To find out which pressure gives K2MgCrF6 (I4/mmm) a density of 3.53 g/cm³, within 0.02 g/cm³, we carry out a series of PBE calculations in VASP 6.6.1. Calculations are available only at the following settings: 0, 2.5, 5 and 10 GPa.

The first run, at 0 GPa, gives 3.10 g/cm³. The value so far is too low. Since pressure raises the density, the next setting to try is 5 GPa, which gives 3.35 g/cm³.

A linear estimate from the last two points puts the target near 8.6 GPa, so we run at 10 GPa, the closest setting, and obtain 3.53 g/cm³. This is close enough to 3.53 g/cm³ to end the search, which took three runs in total.